The task is to locate the pressure at which InAgO2 (R-3m) reaches a band gap of 0.310 eV, with a tolerance of 0.010 eV. Calculations were done with LDA in FLEUR. Structures used here had been relaxed beforehand with PBEsol. Runs are available only at 0, 4, 8 and 16 GPa.

First, at 8 GPa: 0.391 eV.

Too high. With only one point the direction is unclear, so 0 GPa was tried next, giving 0.280 eV.

On a linear estimate the target lies at about 2.2 GPa. Running at the nearest available setting, 4 GPa, yields 0.342 eV.

For the neighbouring settings 0 GPa and 4 GPa, the results sit on either side of 0.310 eV, but neither lies within tolerance. The search closes here without a match. Nearest is 0 GPa at 0.280 eV, and linear interpolation suggests about 1.9 GPa.